Which of 12 crystals of three elements has an effective electron mass of 0.672 mₑ, within 0.020 mₑ? The effective electron mass is calculated for one candidate at a time, with PBE in SIESTA. For each candidate, the minimum direct gap was calculated earlier. These values appear below.

| candidate | minimum direct gap (eV) |
|---|---|
| ScInO3 (Cm) | 2.203 |
| CaZnO2 (P-4m2) | 2.109 |
| LaAlO3 (P3m1) | 2.331 |
| ZrSnO4 (Cmmm) | 1.687 |
| Zr2SN2 (P-3m1) | 1.610 |
| SrZrO3 (I4/mcm) | 3.642 |
| AlInAs2 (P-4m2) | 0.574 |
| MgZn3O4 (Amm2) | 1.430 |
| BiSbTe3 (Pmc2_1) | 0.637 |
| Ga2Ge2O7 (Fd-3m) | 0.662 |
| SrPbO2 (P4/mmm) | 0.430 |
| GeSnC14 (Amm2) | 1.943 |

In crystals of three elements, the minimum direct gap and the effective electron mass mostly rise together, as earlier results show. Those with a larger minimum direct gap thus tend to have a larger effective electron mass. This guided the search.

First, Zr2SN2 is tried. It gives an effective electron mass of 0.435 mₑ. The result is too low. The next crystal, LaAlO3, has a larger minimum direct gap of 2.331 eV. It yields 0.371 mₑ. Contrary to the rule of thumb, LaAlO3 gives a result further from the target. The minimum direct gap does not account for everything. The search continues. Since the result is too low, SrZrO3 is chosen next for its larger minimum direct gap of 3.642 eV. It yields 0.684 mₑ. This crystal is the one sought. The search needed three runs in total.